This search goes through 12 crystals that contain carbon one at a time, calculating the density with LDA in VASP, until one reaches 4.0 g/cm³ within 0.4 g/cm³. For guidance, the known mean atomic mass of each candidate:

```
candidate,structure,mean atomic mass (u)
Ta2NbCN2,Amm2,82.47
Nb2W3C2N3,Pm,80.34
Si3Ge2Sn3PbC3,Cm,69.07
VW3CN3,P3m1,82.06
Nb2BC,R-3m,52.16
Si3SnC4,P-43m,31.38
TiMoC,P3m1,51.94
Al2CO,P-6m2,20.49
Sc2CO,P-6m2,29.48
TaVCrC,P-3m1,73.97
Nb2CN,Pmmn,52.96
Si7SnC8,P3m1,25.71
```

The choice is steered by earlier results for crystals that contain carbon, in which mean atomic mass and density mostly rise together, a higher mean atomic mass going with a higher density.

The calculation for Nb2BC, the first candidate, gives 7.6 g/cm³.

Too high. Moving to a lower mean atomic mass, we try Sc2CO (29.48 u), which gives 3.7 g/cm³.

That matches the target of 4.0 g/cm³. Search closed after two runs.